To find the pressure giving MnFe6Co (Pmm2) a mean nearest-neighbour distance of 2.3630 Å (tolerance 0.0020 Å), a series of PBEsol calculations was run in VASP 6.6.1. Permitted settings for the runs: 0, 4, 8, 12 and 16 GPa.

The search starts at 8 GPa, with a result of 2.3589 Å. Pressure usually brings the atoms closer together, and the value so far is too low. The next run accordingly uses 0 GPa and yields 2.3771 Å. The target lies between the results at 0 GPa and 8 GPa, so the next run is at 4 GPa, between them. It gives 2.3679 Å. The search ends without a match. Between the adjacent settings 4 GPa and 8 GPa the result crosses the target of 2.3630 Å, yet both results lie outside the tolerance. Best result: 2.3589 Å, at 8 GPa. Estimated setting for 2.3630 Å by linear interpolation: about 6.2 GPa.